This entry searches 12 films with (11-20) faces for one with an electron affinity of 1.1 eV, within 0.1 eV. Each candidate is calculated in turn with vdW-DF-cx in SIESTA 5.4.2. Before these calculations, all structures had been relaxed with PBE.

From earlier calculations, the candidates have the following values of band gap.

```
candidate          crystal structure    film  band gap (eV)
MgZn2Te3(11-20)                 P3m1   8.9 Å            2.2
Zn2CdHgS4(11-20)                P3m1   6.0 Å            2.2
Ga3AsP2(11-20)                  P3m1   7.9 Å            1.2
Ga2InAs3(11-20)                 P3m1   4.2 Å            1.6
CsRbICl(11-20)                   R3m  10.2 Å            3.8
GaInSb2(11-20)                  P3m1   6.8 Å            0.6
ZnBe3Te2S2(11-20)                R3m   5.8 Å            1.4
InCuO2(11-20)                   R-3m   5.0 Å            0.3
CdHgSeS(11-20)                  P3m1   6.5 Å            1.7
BaSrO2(11-20)                   R-3m   5.7 Å            1.0
ZnSiN2(11-20)                    R3m   4.6 Å            1.0
AlN(11-20)                  wurtzite   7.8 Å            2.7
```

Earlier results for films with (11-20) faces show that those with a larger band gap mostly have a smaller electron affinity, which helps guide the choice.

A first calculation for ZnSiN2(11-20) yields an electron affinity of 4.5 eV.

That is too high, so the next candidate has a larger band gap: AlN(11-20), with 2.7 eV. It gives 3.0 eV.

That is above the target. Next comes CsRbICl(11-20), with a larger band gap of 3.8 eV, and it gives 1.1 eV.

This crystal is within the tolerance, and the search is complete.